Among 11 crystals of space group P4/mmm, the one sought has a Debye temperature of 490.58 K, allowing 10.00 K. Its Debye temperature is obtained candidate by candidate with HSE06 in the unnamed code. From earlier calculations, the mean nearest-neighbour distance of every candidate is already known:

```
candidate,mean nearest-neighbour distance (Å)
NbWMo2,2.7491
In2Ni,2.6701
NbRhIr2,2.7322
NbAu3,2.8880
TiAlAg2,2.7956
NbMoSi4,2.6151
La2CuAg,3.2307
NiPd2Sn,2.7596
NbAl5Ni4,2.5128
TiNbAl2,2.8146
TiAlCu2,2.5970
```

Among crystals of space group P4/mmm, a larger mean nearest-neighbour distance has mostly gone with a lower Debye temperature in earlier results, and the search uses this to choose.

The search opens with La2CuAg, whose Debye temperature comes out as 195.10 K. Since the result falls short of the target, NbAu3 follows, its mean nearest-neighbour distance being smaller at 2.8880 Å. The result is 217.39 K. With the result too low, TiAlCu2 is chosen for its smaller mean nearest-neighbour distance of 2.5970 Å. It returns 494.44 K. Here the crystal that was looked for is found, and no further candidates are needed.